Step by step: choosing the biaxial strain in the (0001) plane for a wanted minimum direct gap in MoSe2 (R3m)

Here we want to know what biaxial strain in the (0001) plane brings the minimum direct gap of MoSe2 (R3m) to 1.39 eV, within a tolerance of 0.01 eV. Each step is a calculation with LDA using GPAW 26.7.0. One detail to keep in mind is that the crystal structures were relaxed with rev-vdW-DF2 before these calculations were made. Before you choose, check which settings are available. The calculations exist only for -0.5, 0, +0.5 and +1 %.

As a first run, we take 0 %. This gives 1.48 eV. Since the result is too high and a single run cannot show the direction, we try −0.5 % next, which gives 1.52 eV.

Next, we draw a straight line through the last two points. It meets the target near +1.12 %, so we run at +1 %, the closest setting, and get 1.39 eV. This result is close enough to the target of 1.39 eV, and the search stops here after three runs.